Among 9 crystals of space group P4/mmm, we look for one whose minimum direct gap is 3.76 eV, allowing 0.08 eV. Each candidate's minimum direct gap is calculated in turn using r2SCAN0 in VASP. The geometries were taken from an earlier relaxation with PBE, a method different from the one used here.

The following list gives the known mean atomic mass for all candidates.

| candidate | mean atomic mass (u) |
|---|---|
| YSc2AlN4 | 32.73 |
| Ce3TiO8 | 49.68 |
| Ba2ZrSnO6 | 58.06 |
| YSc2InN4 | 43.71 |
| Ba2ScTaO6 | 59.66 |
| ScAlN2 | 24.99 |
| Ce3SnO8 | 55.59 |
| YSc2GaN4 | 38.07 |
| Ce3HfO8 | 60.57 |

Within crystals of space group P4/mmm, those with a higher mean atomic mass have in earlier results mostly shown a larger minimum direct gap, so the mean atomic mass serves as a guide when choosing among the candidates.

Beginning with YSc2GaN4, we find a minimum direct gap of 2.37 eV. As this falls short, the next choice is Ce3TiO8, whose mean atomic mass of 49.68 u is higher, and its result is 3.80 eV. The search is thus finished after two runs, since this crystal is the one we set out to find.